# Search over biaxial strain in the (001) plane for a target band gap in GeSn3O8 (C2/m)

This section describes a search for the biaxial strain in the (001) plane that brings the band gap of GeSn3O8 (C2/m) to 0.66 eV, within a tolerance of 0.02 eV. All runs used PBEsol in GPAW 26.7.0. The setting can take only the values 0, +1, +2 and +3 %, and no other values were available for the calculations.

We started at 0 %, which gives 0.90 eV. Because the first run was made at an extreme setting and its value came out too high, the search can move in one direction only. With +2 %, the result is 0.67 eV. This value is close enough to the target of 0.66 eV, and no further runs are needed.